Setting pressure for a target change in volume per atom in ScNbO4 (P-4m2)

The question is at which pressure the change in volume per atom of ScNbO4 (P-4m2) reaches -9.346 %, within 0.300 %. Calculations with PBE in VASP answer it. Only the settings 5, 10, 15 and 20 GPa are available for runs.

The search starts at 15 GPa. The value there is -7.380 %. The target is lower. With one run only, the way to go is unclear. The next run is at 10 GPa. It gives -5.285 %. A straight line through the last two runs reaches the target at about 19.7 GPa. The nearest available setting is 20 GPa. It gives -9.229 %. This lies within the tolerance, and the search ends.